# Search among crystals that contain indium for a wanted band gap

The question was which of 12 crystals that contain indium would give a band gap of 2.0 eV, with a tolerance of 0.1 eV. Candidates were calculated one after the other with mBJ in VASP 6.6.1. The geometries came from an earlier relaxation with PBEsol.

The table below gives the mean atomic mass of every candidate, which was known beforehand.

```
candidate          mean atomic mass (u)
In4SbAs2P (P-42m)                 95.23
AlInP2 (F-43m)                    50.94
YScIn2O6 (R3)                     45.95
Sc3InO6 (R-3)                     34.57
ScInN2 (I4_1/amd)                 46.95
AlInCdO4 (R3m)                    45.46
InAlN2 (Pmc2_1)                   42.45
YScInN3 (P3m1)                    48.45
ScInO3 (R32)                      41.55
ScGa2InO6 (P3m1)                  39.52
ScAlIn2O6 (R3)                    39.76
InPN2O (Cm)                       37.96
```

For crystals that contain indium, earlier results had shown that the mean atomic mass and the band gap mostly moved in opposite directions, with a higher mean atomic mass giving a smaller band gap. We relied on this when choosing.

ScGa2InO6 was taken first, and its band gap came out at 4.1 eV.

Because the last result was too high, AlInP2, with a higher mean atomic mass of 50.94 u, was calculated next and gave 2.0 eV.

At 2.0 eV, the result for AlInP2 met the target of 2.0 eV, and the search was complete after two runs.